Among 17 films with (11-20) faces, a crystal with an electron affinity of 4.36 eV, within 0.10 eV, is sought. Each candidate is calculated in turn with HSE06@PBE using GPAW 26.7.0. All structures were relaxed with PBE before these calculations.

The table lists the band gap of the candidates, as obtained in earlier calculations.

| candidate | crystal structure | film | band gap (eV) |
|---|---|---|---|
| ZnTe(11-20) | wurtzite | 4.4 Å | 3.460 |
| HgAs2O6(11-20) | P-31m | 5.0 Å | 4.274 |
| Al2AsP(11-20) | P3m1 | 6.0 Å | 1.792 |
| Si5Ge(11-20) | P3m1 | 5.9 Å, H-capped | 2.167 |
| InAlSb2(11-20) | R3m | 6.8 Å | 0.640 |
| LaYO3(11-20) | P3m1 | 3.8 Å | 4.326 |
| LiNbS2(11-20) | P6_3/mmc | 8.4 Å | 0.510 |
| MgZnSe2(11-20) | P3m1 | 8.3 Å | 3.194 |
| Al3Sb2As(11-20) | P3m1 | 4.3 Å | 2.237 |
| BN(11-20) | wurtzite | 7.7 Å | 5.459 |
| Al2GaSb2As(11-20) | P3m1 | 8.6 Å | 1.395 |
| GeSnTeSe(11-20) | R3m | 4.2 Å | 1.527 |
| CaGaGeH(11-20) | P3m1 | 6.2 Å | 0.834 |
| Cs2HF(11-20) | R-3m | 6.6 Å | 3.086 |
| GaAlN2(11-20) | – | 8 Å, Ga at the surface | 3.279 |
| MgZnO2(11-20) | R3m | 4.9 Å | 3.680 |
| GaAlAs2(11-20) | R3m | 4.1 Å | 2.425 |

Earlier results for films with (11-20) faces show that a larger band gap mostly comes with a smaller electron affinity. This trend guides the choice of candidates. The calculation for Al2AsP(11-20), chosen first, gives an electron affinity of 4.20 eV. The value lies below the target, so Al2GaSb2As(11-20), whose band gap is smaller at 1.395 eV, is calculated next. It gives 3.80 eV. With Al2GaSb2As(11-20), the result moved away from the target instead of toward it. The band gap evidently does not account for everything, and the search continues. Since the value falls short of the target, a crystal with a smaller band gap is chosen next. This is InAlSb2(11-20), at 0.640 eV, which gives 4.39 eV. The search ends here, since this crystal meets the target within the tolerance.